Finding the biaxial strain in the (001) plane that gives Li4VInO6 (Cm) the wanted minimum direct gap

We look for the biaxial strain in the (001) plane at which Li4VInO6 (Cm) has a minimum direct gap of 5.112 eV, within 0.004 eV, and run G0W0@PBE calculations in VASP to find it. All structures come from a prior relaxation with PBEsol. The workflow accepts only -0.5, 0, +0.5 and +1 % as settings, so the answer has to come from this list.

Our first run uses 0 % and returns 5.144 eV.

This is too high, and one run does not show which way to go, so we try +1 % next. It gives 5.197 eV.

A straight line through the last two runs reaches the target at about -0.60 %. The nearest available setting is -0.5 %, which gives 5.110 eV.

This lies within the tolerance, so the search stops here after three runs.